What share of Th replaced by Sc brings the lattice parameter a of ThAs (rock salt) to 5.81 Å? We accept anything within 0.03 Å and find it with r2SCAN calculations in VASP. Keep in mind that runs are possible only at 0, 25, 50, 75 and 100 %, and at no other setting.

A first run at 100 % gives 5.48 Å.
Starting at the edge of the available settings gave a value below what we want. Nothing lies past that edge, so the search can only continue inward, with 50 %. That run gives 5.83 Å.
That falls within the tolerance, so we are done.
If we interpolate between the runs, we would hit exactly 5.81 Å at about 52.9 %.